### Locating the share of Sr replaced by Pb at which SrSe (rock salt) attains a given volume per atom

We sought the share of Sr replaced by Pb at which the volume per atom of SrSe (rock salt) reaches 28.4 Å³ to within 0.1 Å³, using PET-OMAD-S calculations in UPET. Runs are available at 0, 25, 50, 75 and 100 % and at no other settings.

The first run was performed at 50 % and gave 29.1 Å³. The value is too high, and one point alone does not indicate the direction of the trend. A second run at 25 % gave 29.5 Å³. From a linear estimate through the last two runs, the target should be reached at roughly 94 %. At 100 %, the closest accessible setting, the value was 28.4 Å³. The result is within the tolerance, and no further runs were needed. In total the search took three runs.